At which biaxial strain in the (0001) plane does the volume per atom of CoNiCu2 (P3m1) come to 10.990 Å³, within 0.020 Å³? Calculations with PBE in GPAW 26.7.0 are used to answer this. Runs can be performed at -3, -2, -1 and 0 %, and at no other setting.

A first calculation at 0 % gives 11.469 Å³.

It is known that stretching a crystal usually gives it more volume. As the value was too high, the search moved to −1 %, and the result was 11.313 Å³.

A straight line through the last two runs reaches the target at about −3.1 %. The nearest available setting is −3 %, which gives 11.000 Å³.

This lies within the tolerance of the target value, and the search ends here.